The task is to find, among 11 crystals that contain carbon, one with a Young's modulus of 434.8 GPa within 10.0 GPa. Candidates are calculated one by one with PET-OMat-S in UPET.

From earlier calculations, the candidates have the following values of formation energy:

| candidate | structure | formation energy (eV/atom) |
|---|---|---|
| ZrNb5CN5 | P3m1 | -1.056 |
| HfC | zinc blende | -0.376 |
| TaNbWC3 | P-62c | -0.042 |
| TaWMoC2 | R3m | -0.159 |
| Mg3NiC4 | Immm | 0.164 |
| Si7Ge4C3 | R3m | 0.316 |
| Ta5Al2C3 | R-3m | -0.582 |
| V5C2N3 | R-3m | -0.808 |
| GeSn5C4 | Imm2 | 0.720 |
| Hf3C2N | I4/mmm | -1.333 |
| YPdC2 | Amm2 | -0.234 |

For crystals that contain carbon, earlier results link a higher formation energy to a lower Young's modulus in most cases. The choice of the next candidate follows this trend.

Starting with YPdC2, the result is 153.4 GPa. The result is too low. A crystal with a lower formation energy follows, Hf3C2N at -1.333 eV/atom, and gives 433.4 GPa. Its result meets the target of 434.8 GPa within the tolerance, and the search among the crystals ends.